The question here is which of 10 crystals that contain scandium has a mean nearest-neighbour distance of 2.1075 Å, within 0.0300 Å. The mean nearest-neighbour distance is calculated with MACE-MPA-0 in MACE, one candidate at a time.

Below we list the mean atomic mass of all candidates, which is already known.

| candidate | structure | mean atomic mass (u) |
|---|---|---|
| ScCrAu2O4 | P-3m1 | 69.4 |
| Sc2GeTe2Se2 | Imm2 | 82.2 |
| ScTi2AgO6 | I-42m | 34.5 |
| ScAlGa2O6 | P4/mmm | 30.7 |
| Sc10Si3Ge3 | P-62m | 47.0 |
| YSc4N5 | R-3m | 33.9 |
| ScCrGa2 | P4/mmm | 59.1 |
| ScHf3 | P6_3/mmc | 145.1 |
| LaSc2SbO6 | R32 | 44.7 |
| ScGa2In3N6 | C2/m | 51.1 |

The choice is guided by a trend seen in earlier results for crystals that contain scandium: a higher mean atomic mass mostly comes with a larger mean nearest-neighbour distance. We begin with ScCrGa2, which gives 2.7401 Å. The result is too high. Following the rule of thumb, we pick ScAlGa2O6, which has a lower mean atomic mass of 30.7 u, and obtain 2.0515 Å. A straight line through the last two results puts the target at a mean atomic mass of about 33.0 u. Of the remaining candidates, YSc4N5 comes nearest with 33.9 u, and it gives 2.2912 Å. Here the search comes to an end without success. According to the guiding rule and the values computed so far, the wanted crystal should have a mean atomic mass from 30.7 u to 33.9 u, but no untried candidate lies in that range. The nearest result was that of ScAlGa2O6, 2.0515 Å.